Calculations with PBEsol in VASP were used to determine the pressure for which TiSiO4 (F-43m) reaches a minimum direct gap of 4.61 eV, within 0.01 eV. The available runs are restricted to 0, 1.5, 3 and 6 GPa, and intermediate settings were not computed.

The search began at 0 GPa, where the value is 4.33 eV. With the first run at an extreme setting giving too low a value, there was only one way to go, and 1.5 GPa was run next, giving 4.40 eV. The last two runs, joined by a straight line, suggest roughly 6.0 GPa, and the nearest setting we could use, 6 GPa, yields 4.61 eV. This lies within the tolerance around the target of 4.61 eV, so the search ends after three runs.